Screening crystals of space group Cmmm that contain nitrogen for a target net spin moment per atom

From a set of 13 crystals of space group Cmmm that contain nitrogen, a crystal with a net spin moment per atom of 1.24 μB is sought, with a tolerance of 0.06 μB. The net spin moment per atom is computed for one candidate at a time using PBE in VASP 6.6.1.

The table below lists the previously calculated mean nearest-neighbour distance for each of the candidates.

<table>
<tr><th>candidate</th><th>mean nearest-neighbour distance (Å)</th></tr>
<tr><td>Mn2Co2N</td><td>1.908</td></tr>
<tr><td>VBiN2F2</td><td>2.001</td></tr>
<tr><td>Mn2Ni2N</td><td>1.932</td></tr>
<tr><td>ZrHfCr2N4</td><td>2.190</td></tr>
<tr><td>Mn2Cd2N</td><td>2.226</td></tr>
<tr><td>Mn2Fe2N</td><td>1.904</td></tr>
<tr><td>Mn2Zn2N</td><td>2.149</td></tr>
<tr><td>HfCrN</td><td>2.050</td></tr>
<tr><td>Mn2Hg2N</td><td>2.339</td></tr>
<tr><td>Zr3VN4</td><td>2.237</td></tr>
<tr><td>Hf2TiVN4</td><td>2.194</td></tr>
<tr><td>Hf4TiCrN6</td><td>2.168</td></tr>
<tr><td>Cd2Co2N</td><td>2.165</td></tr>
</table>

Previous calculations on crystals of space group Cmmm that contain nitrogen show a tendency for the net spin moment per atom to be smaller when the mean nearest-neighbour distance is larger. This tendency informs the choice of the next candidate. The first calculation is carried out for HfCrN and yields a net spin moment per atom of 0.24 μB. This is too low, so a crystal with a smaller mean nearest-neighbour distance is chosen next: Mn2Fe2N, with a mean nearest-neighbour distance of 1.904 Å. It gives 1.78 μB. A linear estimate from the two most recent results puts the target near a mean nearest-neighbour distance of 1.955 Å. The nearest remaining candidate is Mn2Ni2N (1.932 Å), which yields 1.24 μB. This is the crystal that was sought, and the search concludes here.